Setting the density of TiTaSi2 (Immm) by variation of biaxial strain in the (010) plane

Calculations (PBE, CP2K) are used to find at which biaxial strain in the (010) plane the density of TiTaSi2 (Immm) equals 7.572 g/cm³, to within 0.010 g/cm³. Calculations can be carried out at 0, +1, +2 and +3 % and at no other settings.

A first run at 0 % gives 7.771 g/cm³.
Because stretching a crystal usually lowers its density, and the value obtained so far is too high, the search was moved to +2 %. This run gave 7.619 g/cm³.
The last two runs, joined by a straight line, put the target near +2.6 %. At +3 %, the nearest available setting, 7.573 g/cm³ is obtained.
The value is within the tolerance, and the search was stopped here, after three runs.